### Which of the crystals that contain osmium has the bulk modulus I need

Among 10 crystals that contain osmium, I wanted one with a bulk modulus of 163.41 GPa, to within 4.00 GPa. The bulk modulus was calculated with PET-MAD-S 1.6 in UPET for one candidate at a time. From earlier calculations I have the mean nearest-neighbour distance for every candidate:

| candidate | mean nearest-neighbour distance (Å) |
|---|---|
| ZrOs (CsCl type) | 2.83 |
| OsS2 (Pa-3) | 2.28 |
| LuYMgOs (F-43m) | 3.03 |
| LaOs4Bi12 (Im-3) | 2.78 |
| OsBiP (Pmn2_1) | 2.47 |
| Ta4Ru3Os (C2) | 2.69 |
| LuYAuOs (F-43m) | 2.99 |
| Cd3Os4Si3 (C2/m) | 2.52 |
| LuYZnOs (F-43m) | 2.96 |
| LuYCuOs (F-43m) | 2.93 |

I chose the next candidate using a trend from earlier results for crystals that contain osmium: where the mean nearest-neighbour distance is larger, the bulk modulus is mostly lower.

1. The first candidate is LaOs4Bi12, and its bulk modulus comes out as 81.80 GPa.
2. That is too low, so next is a crystal with a smaller mean nearest-neighbour distance: OsS2, with 2.28 Å. It gives 176.74 GPa.
3. Since the result is above the target, I picked OsBiP, with a larger mean nearest-neighbour distance of 2.47 Å. Its result is 147.07 GPa.

After three runs, the search ends without a match. Going by the results so far and the rule I used to pick candidates, the crystal I am after should have a mean nearest-neighbour distance between 2.28 Å and 2.47 Å, but none of the untried candidates falls in that range. The closest I got was OsS2, at 176.74 GPa.